Reaching a wanted lattice parameter a in ZnS (zinc blende) by adjusting the pressure

We now ask at which pressure the lattice parameter a of ZnS (zinc blende) reaches 5.295 Å, to within 0.004 Å, and we answer this with calculations using WC in ABINIT. The calculations, however, can be carried out only at 0, 1.5, 3 and 4.5 GPa, so any answer has to come from among these settings.

The search opens with a run at 0 GPa, which gives 5.356 Å. To correct a value that is too high, we use the fact that pressure usually shortens the lattice parameters. It points to 3 GPa as the next setting, for which we find 5.294 Å. This meets the target of 5.295 Å within the tolerance, which brings the search to an end.